The task: find the biaxial strain in the (001) plane at which Hf2CN (P4/mmm) has a density of 13.220 g/cm³, to within 0.030 g/cm³. We compute with PBE in GPAW. Only -2.4, -1.6, -0.8 and 0 % are available as settings for the runs.

We begin with 0 %. The result is 13.033 g/cm³. We know that stretching a crystal usually lowers its density. With the current value too low, this points to -1.6 %, which yields 13.376 g/cm³.

A linear estimate puts the target at about -0.87 %. The closest available setting is -0.8 %, which yields 13.203 g/cm³. The result meets the target 13.220 g/cm³ within the tolerance, and we stop here after three runs.